The task is to find one of 12 crystals of three elements whose minimum direct gap is 1.201 eV, within 0.200 eV. The minimum direct gap is obtained from calculations with PBEsol in Quantum ESPRESSO 7.5, made for a single candidate at a time.

As a starting point, the following table lists the formation energy for each candidate, as known from earlier calculations.

```
candidate  structure  formation energy (eV/atom)
Y4AlN5          R-3m                       −1.66
B6PN5             Cm                       −0.88
Zr3Si3N8          Pm                       −1.22
CsRbCl2        P-3m1                       −1.99
ZnBeS2          P3m1                       −0.92
Zr2SN2      P6_3/mmc                       −1.87
SrCa3O4         C2/m                       −2.98
Sc5Al3N8       P-6m2                       −1.64
TiSi3O8         R-3m                       −2.89
Al4Sb3P          R3m                       −0.18
Al4As3P           Pc                       −0.47
GaSb4N5          R3m                        0.45
```

Earlier results for crystals of three elements show that those with a higher formation energy mostly have a smaller minimum direct gap. This guides the choice among the candidates. For the first candidate, B6PN5, the minimum direct gap is found to be 1.932 eV. The value is above the target, and the next candidate is therefore Al4As3P, whose formation energy of −0.47 eV/atom is higher. Its result is 1.303 eV. With this value inside the tolerance, the crystal in question has been found.